Among 11 crystals of space group Pm, I searched for one with a minimum direct gap within 0.08 eV of 2.94 eV, calculating the candidates one at a time with HSE06 in VASP 6.6.1. I had relaxed the crystal structures with PBE+D3(BJ) before these calculations.

I already had the mean atomic mass for each candidate, as given below.

```
candidate	mean atomic mass (u)
NbAlBr2N2	51
ZrSnSe2S2	72
Mo4Te2Se3S3	81
TaGaAs2Br2	93
ZrHf3Se3S5	85
Bi2Sb2Te3Se3	128
ZrTiSeS5	47
CrWO6	41
Bi4Te3Se3	146
Al8Te2Se5S	56
Sn4SeS7	65
```

For crystals of space group Pm, earlier results indicate that a higher mean atomic mass mostly goes with a smaller value of minimum direct gap, and I chose the candidates with this in mind. The first candidate is ZrSnSe2S2, and its minimum direct gap comes out as 1.20 eV. The result lies below the target, so the next candidate was CrWO6, with a lower mean atomic mass of 41 u. Its result is 3.82 eV. The linear estimate from the last two results is a mean atomic mass of about 51 u. Among the remaining crystals, NbAlBr2N2 with 51 u is nearest, and its result is 2.99 eV. So this is the crystal that the search was meant to find, reached after three runs.